The task was to find the biaxial strain in the (100) plane at which the density of TaNb5P6 (Amm2) reached 7.585 g/cm³, within 0.010 g/cm³. This was determined with PBEsol calculations in VASP 6.6.1. The available runs covered -3, -2, -1 and 0 %, and nothing in between or beyond.

The starting point was −3 %. The result was 7.683 g/cm³.

It was known that stretching a crystal usually lowers its density. As the current value was too high, the search moved to −2 %, which gave 7.586 g/cm³. That value lay within the tolerance, and the search was closed.